The question is at which biaxial strain in the (010) plane the density of CuAg11Sn4 (Fmm2) reaches 9.912 g/cm³, within 0.030 g/cm³. I answered it with r2SCAN calculations in the unnamed code. For this one, runs can be done at -3, -1.5, 0, +1.5 and +3 % and nowhere in between.

A first calculation at 0 % comes out at 9.703 g/cm³. At this point the result is too low. The physics helps here: stretching a crystal usually lowers its density. So −3 % is the sensible next step, and it returns 9.907 g/cm³. That is within the tolerance, so the search stops here.